Search over pressure for a target density in Ga3InSb4 (Amm2)

At what pressure does the density of Ga3InSb4 (Amm2) come to 5.754 g/cm³, within 0.020 g/cm³? To answer this, we carried out PBE calculations with the unnamed plane-wave code. Runs could be performed only at 0, 1, 2 and 4 GPa.

We started at 0 GPa, which gives 5.323 g/cm³.

Our value is too low. We know that pressure raises the density, so the next setting to try is 1 GPa, and it yields 5.444 g/cm³.

Fitting a straight line to the last two points gives an estimate of about 3.6 GPa. The next run is at the nearest available setting, 4 GPa, and gives 5.759 g/cm³.

This is within the tolerance of the target, and the search ends here.

All of the runs described in this section are summarized below, in the sequence in which they were performed.

```
pressure (GPa)  density (g/cm³)
0                         5.323
1                         5.444
4                         5.759
```